The search covers 8 tellurium vacancies, with a target defect formation energy of 1.383 eV and a tolerance of 0.020 eV. The defect formation energy of one candidate at a time is calculated with PBE+D3(BJ) in the unnamed plane-wave code. Earlier calculations give the following values of maximum shift of a host atom for the candidates.

```
candidate   crystal structure                                      defect  max. shift of a host atom (Å)
Sb4Te3Se3                  Pm  Te vacancy (site 1 of 6), cell of 39 atoms                            0.3
Sb2Te2S                   R3m  Te vacancy (3-fold site), cell of 34 atoms                            0.2
In4TeSeS2                P3m1                Te vacancy, cell of 31 atoms                            0.4
InBi4SbTe9                 P1  Te vacancy (site 4 of 9), cell of 29 atoms                            0.2
Zr2TeS3                  P3m1                Te vacancy, cell of 23 atoms                            0.6
Bi3SbTe6                   Pm  Te vacancy (site 2 of 6), cell of 29 atoms                            0.3
NbWTeSe3                 P3m1                Te vacancy, cell of 23 atoms                            0.3
Mo4Te3S5                 P3m1  Te vacancy (site 1 of 3), cell of 35 atoms                            0.0
```

Among tellurium vacancies, those with a larger maximum shift of a host atom have mostly had a lower defect formation energy in earlier results, and the search uses this as a guide.

The first candidate is the Te vacancy in In4TeSeS2, with a calculated defect formation energy of 1.296 eV.

With the result too low, the search turns to a smaller maximum shift of a host atom. The Te vacancy in Sb4Te3Se3, with 0.3 Å, gives 1.395 eV.

The result agrees with the target of 1.383 eV within the tolerance. The search ends with this crystal.